Setting the density of YAgO2 (P6_3/mmc) by biaxial strain in the (0001) plane

This memo records a search for the biaxial strain in the (0001) plane at which YAgO2 (P6_3/mmc) has a density of 5.46 g/cm³, within 0.01 g/cm³, using PBE in VASP. Runs are available only at the following settings: 0, +1.2, +2.4 and +3.6 %.

The first run, at 0 %, gives 5.65 g/cm³. Stretching a crystal usually lowers its density. With the value too high, this points to +2.4 % as the next setting. Result: 5.46 g/cm³. This is within tolerance of the target, and the search ends.